Runs with PBEsol in GPAW 26.7.0 were made to find the biaxial strain in the (001) plane at which SiGeO4 (Cmmm) had a minimum direct gap of 2.807 eV, within 0.020 eV. Runs were possible only at the following settings: -2.25, -1.5, -0.75 and 0 %.

A first calculation was made at -1.5 %. The result was 3.034 eV. Being too high, the first result alone did not indicate which way to move. A second run at -2.25 % gave 3.152 eV. From the last two runs, a linear estimate placed the target near -0.06 %. The nearest available setting, 0 %, gave 2.818 eV. This was within the tolerance of the target, and the search ended after three runs.